This search goes through 14 crystals of space group P4mm to find one with a basal-plane phonon-limited resistivity at 300 K of 54.74 μΩ cm, within 2.00 μΩ cm. The basal-plane phonon-limited resistivity at 300 K is calculated with PBEsol in the unnamed plane-wave code, one candidate at a time. The table below collects the Fermi velocity for all candidates, known from earlier calculations.

| candidate | mean Fermi velocity (×10⁵ m/s) |
|---|---|
| PtRhRu2 | 4.905 |
| Ta2CuRu | 3.944 |
| TiMoGe2 | 5.107 |
| TaAlCoNi | 3.666 |
| NiRuSi2 | 2.558 |
| TaCuW2 | 3.887 |
| Ti2AlCu | 2.401 |
| TaAlCoPt | 3.531 |
| TaAlCoRh | 4.256 |
| TiCoAg2 | 3.383 |
| NbAlCuRh | 4.050 |
| AlCu2Ag | 10.960 |
| TaAlNiCu | 4.528 |
| TaAlCuAg | 6.457 |

For crystals of space group P4mm, earlier results show a common pattern: when the Fermi velocity is higher, the basal-plane phonon-limited resistivity at 300 K is mostly lower. Let's use that to pick candidates.

As a first try, TaAlCoRh gives 21.15 μΩ cm. This is too low, so a crystal with a lower Fermi velocity is taken next: Ti2AlCu, with 2.401 ×10⁵ m/s. It gives 54.55 μΩ cm. Here we have found the crystal we wanted, after two runs.